Sought is a crystal among 15 crystals that contain boron whose formation energy is -0.28 eV/atom (within 0.04 eV/atom). Candidates are calculated one after the other with PBEsol, using VASP.

Values of volume per atom, known for each candidate from previous calculations, are summarised in the following table.

| candidate | structure | volume per atom (Å³) |
|---|---|---|
| MnCo2NiB4 | Pm | 7.688 |
| GaBSbAs | Pmm2 | 20.293 |
| Ga2BP3 | Imm2 | 16.861 |
| B3Sb2As | I-4m2 | 16.453 |
| AlGaB2Sb4 | Pmm2 | 23.079 |
| In2B3N5 | C2 | 9.290 |
| LaLu2YB16 | Pm | 10.032 |
| GdPd3B | Pm-3m | 15.634 |
| GaB3SbAs3 | Pmm2 | 16.760 |
| InB2Sb3 | Imm2 | 22.352 |
| Ti6Si2B | P-62m | 14.280 |
| MnFe2PtB4 | Pm | 8.528 |
| AlGaB2As4 | P-42m | 17.932 |
| Al2B3P4N | Cm | 15.349 |
| Sc6Al3GaB2N12 | P31m | 11.523 |

The candidates were chosen with the help of a trend seen in earlier results for crystals that contain boron: where the volume per atom is larger, the formation energy is mostly higher as well. The search is started with GaBSbAs. Its formation energy is found to be 0.18 eV/atom. Too high a value is found, so the search moves to a smaller volume per atom. For GdPd3B, with 15.634 Å³, -0.61 eV/atom is obtained. Fitting a straight line to the last two results gives a volume per atom of about 17.580 Å³. So AlGaB2As4 is next, at 17.932 Å³. Its result is 0.00 eV/atom. The linear estimate from the last two results is a volume per atom of about 16.877 Å³. The remaining candidate nearest to that is Ga2BP3, at 16.861 Å³, and it gave -0.29 eV/atom. The search is complete at this point. The crystal sought is this one, found after four runs.